**Pd (fcc): setting lattice parameter a by pressure**

At which pressure does Pd (fcc) reach a lattice parameter a of 3.891 Å, within 0.002 Å? Runs with r2SCAN in VASP 6.6.1 answer this. The grid of settings is fixed at 0, 1.5, 3, 4.5 and 6 GPa, so every run has to use one of these.

The starting run, at 6 GPa, yields 3.873 Å.

As pressure usually shortens the lattice parameters, a value that is too low calls for a step toward 3 GPa. That run gives 3.891 Å. This is within tolerance of the target, so the search ends.